Goal: a degree of spin polarisation near the Fermi level of 100.13 %, within 2.00 %, among 8 crystals that contain magnesium. Method PBEsol, program VASP, one crystal per run. Geometry from a prior relaxation with PBE.

Listed below: candidates and mean atomic mass (known beforehand).

| candidate | structure | mean atomic mass (u) |
|---|---|---|
| MgCu3O4 | P-43m | 34.87 |
| Sr2MgIrO6 | Fm-3m | 48.78 |
| SrMgVO4 | I4mm | 32.41 |
| Sr2MgReO6 | Fm-3m | 48.17 |
| MgFeSn2H6 | Amm2 | 32.36 |
| MgFeO2 | P4/mmm | 28.04 |
| MgMnSn2H6 | Amm2 | 32.27 |
| MgFeO3 | R-3 | 25.63 |

For crystals that contain magnesium, earlier results give a trend: where the mean atomic mass is higher, the degree of spin polarisation near the Fermi level is mostly lower. The choice of candidates follows this.

1. Began with Sr2MgReO6, which gives 56.67 %.
2. This is too low, so the next candidate has a lower mean atomic mass: SrMgVO4, with 32.41 u. It gives 83.68 %.
3. To bring the result up, MgFeO2 is calculated next, with a lower mean atomic mass of 28.04 u. It gives 59.39 %.
4. Against the heuristic: MgFeO2 is further from the target. Mean atomic mass is not all that counts. Continuing. To bring the result up, MgFeO3 is calculated next, with a lower mean atomic mass of 25.63 u. It gives 100.00 %.

Result for MgFeO3: 100.00 %. Within tolerance. Search ends.